# Which of the crystals that contain gallium has the wanted band gap

Among 11 crystals that contain gallium, one is wanted with a band gap of 0.73 eV, give or take 0.10 eV. The band gap comes from PBE+D3 calculations in CP2K 2026.2, run for one candidate at a time. From earlier calculations, the candidates have the following values of volume per atom.

| candidate | structure | volume per atom (Å³) |
|---|---|---|
| GaAlN2 | P4/mmm | 9.021 |
| Ga2SbAs | P3m1 | 26.569 |
| Ga2AsP | P3m1 | 22.005 |
| AlGa5PN5 | P3m1 | 12.813 |
| LaGaO3 | Imma | 12.118 |
| Al3GaSbAs2P | Pm | 24.059 |
| GaCuTe2 | I-42d | 27.812 |
| GaAgSe2 | Ama2 | 25.239 |
| AlGa2InSb2As2 | Pm | 27.860 |
| Ga2SeS | P-6m2 | 23.639 |
| LaGaO3 | R-3c | 12.110 |

Earlier results for crystals that contain gallium show that those with a larger volume per atom mostly have a smaller band gap, which helps guide the choice.

The first crystal calculated is GaCuTe2. Its band gap is 0.27 eV. Too low. Moving to a smaller volume per atom, the next choice is GaAgSe2 (25.239 Å³), which yields 0.00 eV. Against the rule of thumb, GaAgSe2 ends up further from the target. Clearly the volume per atom is not the only thing that matters here, so the search continues. Since the result is below the target, a crystal with a smaller volume per atom comes next. Ga2AsP, at 22.005 Å³, gives 0.76 eV. That is close enough to 0.73 eV, which makes this the crystal the search was after.